To find which of 11 crystals that contain platinum reaches a minimum optical phonon frequency of 114.5 cm⁻¹ within 5.0 cm⁻¹, calculations with LDA in SIESTA are made candidate by candidate. Values of the bulk modulus for all candidates are available from earlier calculations and appear below.

```
candidate     structure  bulk modulus (GPa)
PtSn2S6           P-3m1               50.40
Al2Pt      antifluorite              133.76
LiCdPtSn          F-43m              111.80
PtPb2             P-3m1               61.81
CoPtGe2            P2_1              150.89
PtSnSe2S2          P2/m               47.07
LiAgPtSn          F-43m              126.06
PtSb2             P-3m1               87.59
NbNiPt             Imm2              267.32
HfPtSi     half-Heusler              185.38
NiPtMo             Imm2              307.53
```

Among crystals that contain platinum, a higher bulk modulus has mostly gone with a higher minimum optical phonon frequency in earlier results, and this guides the search.

The search starts with NbNiPt, which gives 143.6 cm⁻¹. That is too high, so a crystal with a lower bulk modulus comes next: HfPtSi, whose bulk modulus is 185.38 GPa. It gives 189.3 cm⁻¹. Against expectation, HfPtSi led away from the target, so factors besides the bulk modulus matter. The search continues nonetheless. With the result above the target, PtSb2 is chosen for its lower bulk modulus of 87.59 GPa. It gives 115.7 cm⁻¹. Since this is within the tolerance of the target value, this crystal is the one that was looked for, found after three runs.